The question is which of 10 crystals that contain selenium has an electronic permittivity within 0.2 of 5.7. r2SCAN+D3(BJ) calculations in the unnamed code are done for one candidate at a time. Values of the band gap from earlier calculations are available for the candidates and are summarised below.

<table>
<tr><th>candidate</th><th>band gap (eV)</th></tr>
<tr><td>ZnBe3Se4 (P-43m)</td><td>3.13</td></tr>
<tr><td>Na3Li5Se4 (P-43m)</td><td>3.45</td></tr>
<tr><td>Zn2AlAgSe4 (I-42m)</td><td>1.73</td></tr>
<tr><td>TaCu3Se4 (P-43m)</td><td>1.76</td></tr>
<tr><td>SnSeS (P-3m1)</td><td>1.23</td></tr>
<tr><td>AlAgSe2 (P3m1)</td><td>1.53</td></tr>
<tr><td>Na7LiSe4 (P-43m)</td><td>2.85</td></tr>
<tr><td>HfSiSe4 (I4_1/amd)</td><td>1.15</td></tr>
<tr><td>MgSe (rock salt)</td><td>2.51</td></tr>
<tr><td>K2SeS2 (Cmc2_1)</td><td>1.33</td></tr>
</table>

Earlier results for crystals that contain selenium show that those with a larger band gap mostly have a lower electronic permittivity. This was used to guide the choice.

For the first candidate, HfSiSe4, the result is 9.6. The value is above the target, and Na7LiSe4, with a larger band gap of 2.85 eV, is tried next. It gives 3.6. A straight line through the last two results puts the target at a band gap of about 2.25 eV. Of the candidates left, MgSe comes nearest, with 2.51 eV, and it gives 5.8. The search ends here, as this crystal fits the target. In total, three runs were made.